### Effect of share of Y replaced by Ti on the mean nearest-neighbour distance of YN (rock salt)

The question is at which share of Y replaced by Ti the mean nearest-neighbour distance of YN (rock salt) reaches 2.35 Å, within 0.02 Å. We answer it with PET-OMAD-S calculations in UPET 0.3.1. Only the settings 0, 25, 50, 75 and 100 % can be used here, so any value in between has to be judged from these runs.

At 50 %, the result is 2.26 Å.

Since the value is too low and one run says nothing about direction, we add a run at 0 %, which yields 2.43 Å.

From a linear estimate through the last two points, the target should be reached at roughly 24 %. Running at the nearest setting, 25 %, gives 2.36 Å.

This falls inside the tolerance, so no further runs are needed. In total the search took three runs.